### Finding the share of Sc replaced by In at which YSc2N3 (Cmcm) reaches a chosen effective electron mass

The aim here is to find the share of Sc replaced by In at which the effective electron mass of YSc2N3 (Cmcm) reaches 0.403 mₑ, within 0.030 mₑ. This is done with calculations using r2SCAN in the unnamed plane-wave code. No settings other than 25, 50, 75 and 100 % can be used in the calculations.

The value at 100 %, the first setting tried, is 0.237 mₑ. Since the first result was too low and it came from the setting at the very end of the range, the search had to move in the only direction left. This led to 75 %, which gave 0.305 mₑ.

From the last two runs, a straight line would reach the target near 39 %. Since the nearest available setting is 50 %, the next run uses it and gives 0.330 mₑ. The change went the right way without reaching the target. Going further, to 25 %, gives 0.505 mₑ. No setting gives a result within the tolerance. The settings 25 % and 50 % are next to each other, and the target of 0.403 mₑ falls between their results. Of the two, 50 % comes closest with 0.330 mₑ, and a linear interpolation places the target at roughly 40 %.